The target is a density of 4.40 g/cm³, with a tolerance of 0.08 g/cm³, and the candidates are 11 crystals of space group R3m that contain phosphorus. Their density is calculated individually with SCAN in VASP.

For all candidates the mean atomic mass is available in advance. It is listed below.

\begin{tabular}{lr}
\hline
candidate & mean atomic mass (u) \\
\hline
AlBP2 & 24.9 \\
Ga2AsP & 61.3 \\
Al4InP5 & 37.8 \\
B5As4P & 38.5 \\
AlInP2 & 50.9 \\
YAlAsP & 55.4 \\
Al3Ga4As6P & 60.0 \\
Ga5Sb2P3 & 68.5 \\
Al3GaInP5 & 42.0 \\
AlSbP2 & 52.7 \\
B5Sb2P3 & 39.0 \\
\hline
\end{tabular}

In earlier results for crystals of space group R3m that contain phosphorus, the mean atomic mass and the density mostly rise together, a higher mean atomic mass corresponding to a higher density. This trend directs the search. The first candidate is YAlAsP, whose density comes out as 3.43 g/cm³. The value lies below the target. Choosing a higher mean atomic mass, the next candidate is Ga5Sb2P3 at 68.5 u, giving 4.85 g/cm³. A linear estimate from the last two results puts the target near a mean atomic mass of 64.3 u. The closest remaining candidate is Ga2AsP, with 61.3 u, which yields 4.75 g/cm³. This is too high, so a crystal with a lower mean atomic mass is taken next: Al3Ga4As6P, with a mean atomic mass of 60.0 u. It gives 4.45 g/cm³. This crystal is therefore the one sought, and the search ends.